Among 13 crystals of space group P4/mmm, we look for one with an effective electron mass of 0.233 mₑ, to within 0.020 mₑ. Candidates are calculated one after another with r2SCAN in GPAW 26.7.0. Earlier calculations give the band gap of each candidate:

| candidate | band gap (eV) |
|---|---|
| Ba4Zr3TiO12 | 2.2 |
| SrMgSe2 | 1.6 |
| NaLaSn2O6 | 2.5 |
| BaHfSO2 | 2.5 |
| NaLaTi2O6 | 2.4 |
| BaCaHf2O6 | 4.2 |
| RbN3 | 4.3 |
| Li6SbAs | 1.2 |
| BaSc2HfO6 | 1.9 |
| SrCaPCl | 0.5 |
| Li2IBr | 5.3 |
| SrMgTe2 | 0.6 |
| CsSnIBrCl | 0.4 |

The choice of candidate rests on a trend from earlier results for crystals of space group P4/mmm. Those with a larger band gap mostly show a larger effective electron mass.

1. We start with BaCaHf2O6 and obtain 0.490 mₑ.
2. This is too high, so the next candidate has a smaller band gap: NaLaTi2O6, at 2.4 eV. It gives 0.664 mₑ.
3. The rule of thumb fails for NaLaTi2O6, whose result moved away from the target. The band gap is therefore not the only thing that counts. Since the result is too high, we go to a smaller band gap: CsSnIBrCl, at 0.4 eV, gives 0.091 mₑ.
4. The linear estimate from the last two results places the target near a band gap of 0.9 eV. The closest candidate left is Li6SbAs (1.2 eV), which yields 0.342 mₑ.
5. Linear estimate for the band gap: about 0.9 eV. The nearest remaining candidate, SrMgTe2 at 0.6 eV, gives 0.220 mₑ.

This crystal is the one sought, and the search ends.